Which of 9 crystals of space group P4/mbm that contain silicon had a transverse speed of sound of 3.43 km/s, within 0.04 km/s? The transverse speed of sound was calculated for one candidate at a time with PET-OMat-S in UPET.

Each candidate's mean atomic mass was already available and is listed below.

```
candidate,mean atomic mass (u)
Lu2Pd2Si,118.17
Zr2WSi2,84.49
Ti2IrSi2,68.82
Ti2RuSi2,50.59
Hf2TaSi2,118.82
TiTa2Si2,93.19
Ti2PdSi2,51.66
Zr2TaSi2,83.91
Ti2PtSi2,69.40
```

Earlier results for crystals of space group P4/mbm that contain silicon showed that those with a higher mean atomic mass mostly had a lower transverse speed of sound, and this guided the choice.

1. Lu2Pd2Si was calculated first. Its transverse speed of sound came to 1.78 km/s.
2. The value was too low, pointing to a lower mean atomic mass. The next candidate, Ti2PdSi2 with 51.66 u, gave 4.04 km/s.
3. The last two points, on a straight line, placed the target at a mean atomic mass of about 69.61 u. Among those left, Ti2PtSi2 with 69.40 u came closest. Its result was 3.41 km/s.

With that result, the search had found its crystal after three runs.